### Screening crystals that contain indium by volume per atom: a guide for beginners

Our question is which of 12 crystals that contain indium has a volume per atom of 13.69 Å³, allowing a tolerance of 0.50 Å³. We calculate the volume per atom with r2SCAN in the unnamed plane-wave code, one candidate after another. We already know the mean atomic mass for all candidates, and it is listed below.

```
candidate    structure  mean atomic mass (u)
InSn3           I4/mmm                   118
InBPN             P3m1                    43
In2Se3            C2/m                    93
Ca2In2O5          Ima2                    43
In2Ni           P4/mmm                    96
Al3GaIn2As6       P3m1                    69
In4Te5S             Cm                   113
ScInO3          Pmn2_1                    42
Ga3InN           Pm-3m                    68
Ca2InN            Cmcm                    52
Ga3InSb2As2       P3m1                    90
InAu2Pd         P4/mmm                   154
```

For crystals that contain indium, earlier results suggest that a higher mean atomic mass usually goes together with a larger volume per atom. This gives us a useful hint about which candidate to try next.

To get started, we calculate In2Ni and obtain 19.48 Å³. This is too high, so we next try a crystal with a lower mean atomic mass: Ga3InN, whose mean atomic mass is 68 u. It gives 16.93 Å³. Since the result is too high, the next candidate should have a lower mean atomic mass. Ca2InN, at 52 u, gives 21.96 Å³. For Ca2InN the rule of thumb fails, since the value moved away from the target. We keep in mind that the mean atomic mass is not all that counts and continue. To bring the value down toward the target, we pick a crystal with a lower mean atomic mass, namely InBPN with 43 u. It yields 13.88 Å³. So this is the crystal we were looking for, with a result close enough to 13.69 Å³. The search took four runs.